## The density of Mo (bcc) as a function of strain along [111] under uniaxial stress, and where it hits the target

Target: a density of 9.915 g/cm³ for Mo (bcc), with a tolerance of 0.005 g/cm³. The setting to vary is the strain along [111] under uniaxial stress, and the calculations use revPBE in VASP. We can only run the calculations at 0, +1, +2 and +3 %.

We start at 0 % and get 10.014 g/cm³.

The value so far is too high. Since stretching a crystal usually lowers its density, we move to +2 %, which gives 9.947 g/cm³.

A straight line through the last two runs reaches the target at about +3.0 %. The nearest available setting is +3 %, which gives 9.917 g/cm³.

That is within the tolerance, and the search ends after three runs.